The task is to find, among 9 crystals of space group Cm that contain sulfur, a crystal with a bulk modulus of 84.9 GPa, within 1.0 GPa. Candidates are calculated one at a time with Stillinger-Weber in LAMMPS 22 Jul 2025.

For each candidate, the mean nearest-neighbour distance from previous calculations is given in the table below.

| candidate | mean nearest-neighbour distance (Å) |
|---|---|
| Zn4CdTe2Se2S | 2.4766 |
| Cd5SeS4 | 2.5337 |
| Zn4TeSeS2 | 2.4127 |
| Hg4TeSe2S | 2.6085 |
| Cd5HgSeS5 | 2.5334 |
| Cd4TeSe2S | 2.6005 |
| Hg4TeS3 | 2.5681 |
| Zn4TeSe2S | 2.4337 |
| Hg2SeS | 2.5625 |

In earlier results for crystals of space group Cm that contain sulfur, the bulk modulus is mostly lower when the mean nearest-neighbour distance is larger. This relation is used to select the next candidate.

1. Candidate 1 is Zn4CdTe2Se2S, and the result is 72.6 GPa.
2. The value lies below the target, so Zn4TeSeS2, whose mean nearest-neighbour distance is smaller at 2.4127 Å, is calculated next. It gives 84.7 GPa.

This crystal therefore meets the criterion, and the search stops after two runs.